Among 11 crystals of space group P3m1 that contain nitrogen, the aim is one with a formation energy of -1.12 eV/atom, within 0.05 eV/atom. Candidates are calculated one after another with PBE in VASP. For each candidate, the volume per atom is known from previous calculations:

| candidate | volume per atom (Å³) |
|---|---|
| Sc2TaNbN4 | 11.0 |
| In6SbAsP2N2 | 24.7 |
| ZrTiWN3 | 10.6 |
| Al2Ga2AsN3 | 13.8 |
| In3P2N | 22.8 |
| HfTiCrN3 | 10.0 |
| ScAl2Ga3N6 | 11.9 |
| Sc2GaN3 | 13.6 |
| AlGa2P2N | 17.3 |
| Ga2InSbN2 | 17.7 |
| Al3In5P4N4 | 18.9 |

Earlier results for crystals of space group P3m1 that contain nitrogen point to a rule that holds for most of them: a larger volume per atom goes with a higher formation energy. The candidates were picked on that basis.

I started with Al3In5P4N4. Its formation energy comes out as -0.15 eV/atom. The value is too high, so a smaller volume per atom is needed. ZrTiWN3, at 10.6 Å³, gives -1.09 eV/atom. This crystal is the one being sought, so the search ends after two runs.